This search looks for the biaxial strain in its plane at which the electron affinity of LiBiBr4 (single layer) comes to 4.49 eV, to within 0.01 eV. PBEsol calculations, run in Quantum ESPRESSO 7.5. Runs are possible only at -0.5, 0, +0.5 and +1 %.

The first calculation, at 0 %, returns 4.52 eV. Result too high, direction unknown. At +0.5 %: 4.55 eV. The last two runs put the target at about -0.50 % on a straight line. The closest setting, -0.5 %, gives 4.48 eV. This is within tolerance of the target, so the search ends.